Which of 12 crystals that contain arsenic reaches a density of 5.547 g/cm³, within 0.080 g/cm³? Each candidate is calculated in turn with MACE-MPA-0+D3(BJ) in MACE 0.3.16.

Already known for each candidate is the mean atomic mass, listed as follows.

```
candidate,mean atomic mass (u)
CdGeAs2 (I-42d),83.72
Ga5SbAs4 (R3m),77.01
AlGa2AsP2 (P3m1),50.55
Al3In3Sb4As2 (Cm),88.52
As2S3 (P-1),49.20
Al4Sb3As (P-43m),68.52
Ga2AsN (Cm),57.09
AlAs (Pa-3),50.95
GaIn4Sb3As2 (Cm),104.41
Al3InAs4 (P-43m),61.93
In5As3P2 (R3m),86.08
Al4AsN3 (P-43m),28.11
```

Earlier results for crystals that contain arsenic show that those with a higher mean atomic mass mostly have a higher density. The choice of candidate follows this rule. The calculation for Al4AsN3, taken first, yields 3.704 g/cm³. Since the result is too low, Ga5SbAs4 is taken next, with its higher mean atomic mass of 77.01 u. It gives 5.345 g/cm³. A straight line through the last two results puts the target at a mean atomic mass of about 83.03 u. Of the crystals left, CdGeAs2 comes nearest, at 83.72 u, and gives 5.494 g/cm³. The result meets the target of 5.547 g/cm³ within the tolerance, so this is the crystal sought.